We searched for the share of Fe replaced by Co that gave ZnFe5O8 (F-43m) a volume per atom of 9.185 Å³, within 0.010 Å³. The calculations used PBEsol in VASP 6.6.1. The answer had to come from runs at 0, 60, 80 and 100 %. Those were the only settings allowed.

First we tried 80 %. That gave 9.232 Å³.

That was too high. One run did not show which way to go, so we tried 0 %. It gave 9.392 Å³.

We had gone the wrong way. We turned back and ran at 100 %. It gave 9.183 Å³.

The result was close enough to the target of 9.185 Å³. The search ended after three runs.

The table below lists all runs in the order they were made.

| share replaced (%) | volume per atom (Å³) |
|---|---|
| 80 | 9.232 |
| 0 | 9.392 |
| 100 | 9.183 |